Using PBEsol in VASP, I calculate the shear modulus of one candidate at a time until one of 10 crystals that contain potassium reaches 40.76 GPa, within 2.00 GPa. The table shows the volume per atom of the candidates, taken from earlier calculations.

| candidate | structure | volume per atom (Å³) |
|---|---|---|
| K4BeP2 | R-3m | 31.347 |
| K8TeSe3 | Pm-3m | 38.640 |
| KPtF3 | cubic perovskite | 15.942 |
| KYO2 | R-3m | 15.743 |
| KPdF3 | cubic perovskite | 15.058 |
| KNiF3 | cubic perovskite | 12.800 |
| RbKS3 | Cmc2_1 | 27.545 |
| KBrF4 | I4/mcm | 17.632 |
| KNbS2 | P6_3/mmc | 19.516 |
| KZnSb | P4/nmm | 28.082 |

Within crystals that contain potassium, the earlier data show that a larger volume per atom usually means a lower shear modulus. This guides which crystal I look at next. For KPtF3, the first crystal I calculate, the result is 12.01 GPa. To bring the value up, I go to a crystal with a smaller volume per atom: KNiF3 (12.800 Å³). It gives 41.98 GPa. That matches the target of 40.76 GPa, and I stop after two runs.